How the share of Y replaced by Lu sets the transverse speed of sound of YB2 (P6/mmm)

Using PBEsol in VASP 6.6.1, we will search for the share of Y replaced by Lu at which the transverse speed of sound of YB2 (P6/mmm) comes to 4.61 km/s, allowing a deviation of 0.06 km/s. Keep in mind that runs can only be done at the following settings: 0, 33.3, 66.7 and 100 %.

The first calculation, at 33.3 %, gives 5.00 km/s. That is too high. With only one run, we do not yet know which way to go, so a second run is made at 100 %. It gives 4.29 km/s. Using a straight line through the two latest results, the estimate is about 70 %. The closest setting we can use is 66.7 %, and it yields 4.59 km/s. Here the result matches the target of 4.61 km/s within the tolerance, and the search ends.